Finding the pressure at which SnBi2Sb2Te7 (P-3m1) reaches a target mean nearest-neighbour distance

At which pressure does the mean nearest-neighbour distance of SnBi2Sb2Te7 (P-3m1) reach 3.054 Å, within 0.001 Å? We answer this with PET-OMat-S+D3(BJ) calculations in UPET. Only a fixed set of settings can be used. These are 0, 0.5, 1 and 1.5 GPa.

The first setting is 0.5 GPa. It gives 3.061 Å. From physics we know that pressure usually brings the atoms closer together. The current value is too high, so we move to 1 GPa. The result is 3.054 Å. That is within the tolerance, so the search stops here.